Screening crystals that contain oxygen for a wanted band gap

Target: a band gap of 2.44 eV, within 0.10 eV, for one of 12 crystals that contain oxygen. Calculations are done one at a time with PBEsol in Quantum ESPRESSO.

From previous calculations, the formation energy of each candidate is listed below.

| candidate | structure | formation energy (eV/atom) |
|---|---|---|
| Nb2MoSnO8 | Immm | -2.1930 |
| La3YO6 | P3m1 | -3.5006 |
| BaTi2PbO6 | Fm-3m | -2.8055 |
| ScNbO4 | P2/c | -3.1776 |
| Ba2MgWO6 | Fm-3m | -2.8357 |
| ZnCd2CuO4 | P3m1 | -0.9068 |
| Y2Ni2S3O3 | P-4m2 | -1.4894 |
| Zr2HfTiO8 | P-1 | -3.4054 |
| SrLi2Nb2O7 | Cmcm | -2.7753 |
| ZrHf2SiO8 | R3m | -3.0715 |
| TaAsO | C2/m | -1.1611 |
| GaIn2BiO6 | R3 | -1.5511 |

Choice of candidate uses a trend from earlier results: among crystals that contain oxygen, those with a higher formation energy mostly have a smaller band gap.

Beginning with SrLi2Nb2O7 gives 1.79 eV. The result is below target. Next comes ZrHf2SiO8, whose formation energy is lower at -3.0715 eV/atom, and it gives 2.41 eV. Match found. The search ends with this crystal.